Which of 11 crystals of two elements comes to an effective hole mass of 1.77 mₑ, within 0.10 mₑ, was determined through successive PBEsol calculations in VASP 6.6.1, one candidate per run. The atomic positions and cell shapes had been optimized beforehand with PBE. Values of the band gap from earlier calculations are available for all candidates and are given in the table.

```json
[
  {"candidate": "TiO2", "structure": "rutile", "band gap (eV)": 1.774},
  {"candidate": "GaN", "structure": "wurtzite", "band gap (eV)": 1.673},
  {"candidate": "Si13Ge3", "structure": "Pm", "band gap (eV)": 0.462},
  {"candidate": "ZnS", "structure": "P6_3mc", "band gap (eV)": 1.899},
  {"candidate": "Si3N4", "structure": "P31c", "band gap (eV)": 4.511},
  {"candidate": "SiO2", "structure": "P4_12_12", "band gap (eV)": 5.483},
  {"candidate": "Si11Ge", "structure": "Cm", "band gap (eV)": 0.484},
  {"candidate": "Co2O3", "structure": "R-3c", "band gap (eV)": 0.358},
  {"candidate": "Si2Ge", "structure": "C2/c", "band gap (eV)": 0.300},
  {"candidate": "MgTe", "structure": "wurtzite", "band gap (eV)": 2.252},
  {"candidate": "Si3Ge", "structure": "P3", "band gap (eV)": 0.307}
]
```

For crystals of two elements, earlier calculations indicate that the effective hole mass is mostly larger where the band gap is larger. The search made use of this.

Starting with Si11Ge, the calculation gives an effective hole mass of 0.20 mₑ.

Too low a value calls for a larger band gap, so MgTe, with 2.252 eV, follows and gives 0.44 mₑ.

Since the value falls short of the target, the next candidate is Si3N4, whose band gap is larger at 4.511 eV. Its result is 1.39 mₑ.

Drawing a straight line through the last two points suggests a band gap of roughly 5.415 eV, and SiO2, at 5.483 eV, is the closest candidate left. Its value is 1.72 mₑ.

This crystal is therefore the one that was sought, and the search ended there.